The aim of this series is to determine at which biaxial strain in the (10-10) plane the volume per atom of Si (P6_3/mmc) reaches 19.830 Å³, within 0.030 Å³. Calculations with PBEsol in GPAW are used to answer this. Only the settings -1, -0.5, 0, +0.5 and +1 % are open to calculation in the present work.

The initial run was made at +1 % and produced 20.413 Å³. It is established that stretching a crystal usually gives it more volume. Given that the value so far is too high, the next setting to examine is 0 %, and its result is 20.109 Å³.

On a straight-line estimate through the last two results, the target lies at about -0.92 %. The next run was therefore made at -1 %, the nearest possible setting, and gave 19.810 Å³. The search is therefore complete, having required three runs in total.

All of the runs discussed in this section are collected below in chronological order.

```
strain (%)	volume per atom (Å³)
1	20.413
0	20.109
-1	19.810
```